For Mo2SeS3 (Pmm2), the biaxial strain in the (010) plane is varied until the mean nearest-neighbour distance comes to 2.445 Å within 0.001 Å, with each run calculated by PBE+D3(BJ) in VASP. We can run the calculations at 0, +1.2, +2.4 and +3.6 %, and at no other settings.

At +1.2 %, the first result is 2.427 Å.

At present the value is too low. Physics tells us that stretching a crystal usually moves its atoms apart, so +3.6 % comes next. Its result is 2.445 Å.

This lies within the tolerance, so the search ends here.